# Finding a target longitudinal speed of sound among crystals of two elements

This section looks for a longitudinal speed of sound of 6.100 km/s, within 0.100 km/s, among 14 crystals of two elements. We compute the longitudinal speed of sound of each candidate separately, with LDA in VASP.

Earlier calculations give the volume per atom of each candidate. The table lists these values.

```
candidate     structure  volume per atom (Å³)
SiSn          NiAs type                 21.76
Mg2Pb      antifluorite                 25.64
FeCo          CsCl type                 10.55
SnTe          rock salt                 30.49
InAs        zinc blende                 27.50
BaSe          rock salt                 34.59
WP              WC type                 14.14
AgCl          rock salt                 19.23
CuI         zinc blende                 25.32
GeC         zinc blende                 11.91
Rb2Te      antifluorite                 47.27
CaHg          CsCl type                 24.56
GeSn           wurtzite                 27.74
NiIr3            P4/mmm                 13.04
```

In earlier results for crystals of two elements, the volume per atom and the longitudinal speed of sound mostly move in opposite directions. A larger volume per atom thus points to a lower longitudinal speed of sound. This guides the choice. For Rb2Te, the first candidate, the longitudinal speed of sound is 2.558 km/s. This is too low. So a crystal with a smaller volume per atom is next: CaHg, with a volume per atom of 24.56 Å³. It gives 3.211 km/s. The value falls short of the target. A smaller volume per atom is called for. GeC has 11.91 Å³ and gives 8.203 km/s. From the last two results, a linear estimate gives a volume per atom of about 17.24 Å³. Among the remaining crystals, AgCl is nearest, at 19.23 Å³. The calculation gives 3.627 km/s. A linear estimate from the last two results points to a volume per atom near 15.27 Å³. The closest remaining candidate is WP (14.14 Å³). Its result is 6.128 km/s. This meets the target of 6.100 km/s, so the search ends here.